# Tuning the density of La (fcc) through the share of La replaced by Li

At which share of La replaced by Li does the density of La (fcc) reach 4.9 g/cm³, within 0.2 g/cm³? Calculations with PBEsol in VASP should answer this. Only a fixed set of settings can be run here: 0, 25, 50, 75 and 100 %.

The search begins at 75 %, with a result of 2.5 g/cm³. That is too low. One run alone does not tell which way to go, so the next is at 25 %. It gives 5.6 g/cm³. The target is crossed somewhere between 25 % and 75 %, so we try 50 %. The result is 4.4 g/cm³. No setting meets the target. 25 % and 50 % are neighbours, and 4.9 g/cm³ lies between their results, but neither is within the tolerance. The closest is 50 %, at 4.4 g/cm³. A straight line between the two reaches 4.9 g/cm³ at about 40 %.